At what pressure does the minimum optical phonon frequency of MgSnN2 (P3m1) reach 119.78 cm⁻¹ within 0.60 cm⁻¹? Runs with PBEsol in VASP 6.6.1 settle this. Calculations are available only at 0, 4, 8, 12 and 16 GPa, so the answer must be chosen from these settings.

A first calculation at 0 GPa yields 125.55 cm⁻¹.

The value from the first run, made at a limiting setting, exceeds the target. The search therefore continues on the only side left, where 8 GPa gives 119.84 cm⁻¹.

This meets the target of 119.78 cm⁻¹ within the tolerance, and no further runs are needed.